Dependence of the minimum direct gap of Ge2AsP (single layer) on biaxial strain in its plane

We searched for the biaxial strain in its plane at which the minimum direct gap of Ge2AsP (single layer) equals 1.62 eV to within 0.03 eV. All runs used PBE as implemented in CP2K. No setting other than 0, +1.5, +3 and +4.5 % is accessible to the calculations.

The starting point was +1.5 %, which gave 1.51 eV. The result fell short of the target. A second run at +3 % was needed to see which way to move, and it gave 1.29 eV. The direction of the last step was wrong. A run on the other side, at 0 %, gave 1.63 eV. This lies within the tolerance of the target value. No further runs are needed.